The goal is a band gap of 0.321 eV, within 0.060 eV. There are 9 crystals of space group I-4m2 that contain phosphorus to choose from, and each is calculated with PBE+D4 in CP2K only when needed.

The table below lists the volume per atom of every candidate, taken from earlier calculations.

| candidate | volume per atom (Å³) |
|---|---|
| Al3Ga2P5 | 20.181 |
| AlGa2As2P | 21.979 |
| Ga3AsP2 | 21.068 |
| In5AsP4 | 26.374 |
| GaIn2As2P | 25.776 |
| In3SbP2 | 28.719 |
| Al3AsP2 | 21.106 |
| In3AsP2 | 26.744 |
| AlGa2Sb2P | 25.885 |

Earlier results for crystals of space group I-4m2 that contain phosphorus show that those with a larger volume per atom mostly have a smaller band gap, and this guides the choice.

We start with In3AsP2. Its band gap comes out as 0.187 eV. Since the result is too low, we pick a crystal with a smaller volume per atom, namely AlGa2Sb2P (25.885 Å³), and get 0.483 eV. Next, a linear estimate from the last two results gives a volume per atom of about 26.355 Å³, so In5AsP4 (26.374 Å³) is calculated. It gives 0.334 eV. The search among the candidates therefore ends with this crystal, whose result lies within the tolerance.